Calculations with PBE in CP2K determine the biaxial strain in the (111) plane at which the band gap of AlSb (zinc blende) comes to 0.621 eV, within 0.040 eV. The accessible settings are limited to 0, +1.5, +3 and +4.5 %.

A first run at 0 % yields 1.211 eV. With the first run at an extreme setting giving too high a value, the search can continue on one side only. It continues with +1.5 %, which gives 0.883 eV.

A straight line through the last two runs reaches the target at about +2.7 %. The nearest available setting, +3 %, gives 0.603 eV. The result is within the tolerance, so the search stops here, after three runs.

Below, the same runs appear in the order in which they were carried out.

```
strain (%)  band gap (eV)
0                   1.211
1.5                 0.883
3                   0.603
```